At which strain along [100] under uniaxial stress does the band gap of Al2Ga3P5 (Cm) reach 1.232 eV, within 0.020 eV? Calculations with LDA in Quantum ESPRESSO answer this. Only the values -3, -2, -1 and 0 % can be sampled in the calculations.

The starting point is 0 %. It gives 1.422 eV. Run one used the outermost setting, and the value came out too high. The remaining settings are all on one side. The search moved to -1 %. This run gave 1.337 eV. The last two runs, joined by a straight line, point to about -2.2 %. At -2 %, the nearest available setting, the result is 1.231 eV. This result lies close enough to the target of 1.232 eV. The search stops after three runs.

All runs described above are listed below in the order they were made.

<table>
<tr><th>strain (%)</th><th>band gap (eV)</th></tr>
<tr><td>0</td><td>1.422</td></tr>
<tr><td>-1</td><td>1.337</td></tr>
<tr><td>-2</td><td>1.231</td></tr>
</table>